### Tuning the transverse strain of Al3SbAs2 (P3m1) by strain along [0001] under uniaxial stress

This search determines the strain along [0001] under uniaxial stress that gives Al3SbAs2 (P3m1) a transverse strain of -0.28 % within 0.03 %. Each run is an r2SCAN+D3(BJ) calculation in GPAW. Only the following settings can be computed: -1.5, -0.75, +0.75 and +1.5 %.

The initial run is at +0.75 %. It gives -0.15 %.

The value so far is too high. Since a crystal that is stretched in one direction usually shrinks across it, the next setting is +1.5 %, which gives -0.30 %. This is within the tolerance, and the search ends here.